# A hunt through crystals that contain gallium for a given band gap

There are 13 crystals that contain gallium to choose from. We want one with a band gap of 6.579 eV, give or take 0.200 eV. Each candidate is calculated in turn with PBE0@PBE in GPAW. The structures themselves were not relaxed here. That was done before, with PBEsol.

For each candidate, the table shows its known mean atomic mass.

| candidate | structure | mean atomic mass (u) |
|---|---|---|
| GaAlP2 | P3m1 | 39.66 |
| Al5GaAs6 | Pmm2 | 54.51 |
| Ga5InN6 | P3m1 | 45.62 |
| Y2GaN3 | P3m1 | 48.26 |
| Ga3AsP2O12 | C2 | 29.89 |
| Ga2In2SiO8 | C2/m | 40.40 |
| Al3GaSb2As2 | P-4m2 | 68.00 |
| ZnGa4CdO8 | F-43m | 41.76 |
| Y2GaN3 | Cm | 48.26 |
| Ga3P2N | I-4m2 | 47.52 |
| BaAlGaH2O3 | P-62c | 35.51 |
| TaGaO4 | I4_1/amd | 52.44 |
| AlGaIn3N5 | Cm | 51.12 |

A rule of thumb guides the next pick. In earlier results for crystals that contain gallium, those with a higher mean atomic mass mostly have a smaller band gap.

We start with Y2GaN3 (P3m1). The result is 2.602 eV. That is too low. So the next crystal should have a lower mean atomic mass. We pick Ga3AsP2O12, with 29.89 u. It gives 6.502 eV. So the search has found its crystal. It took two runs.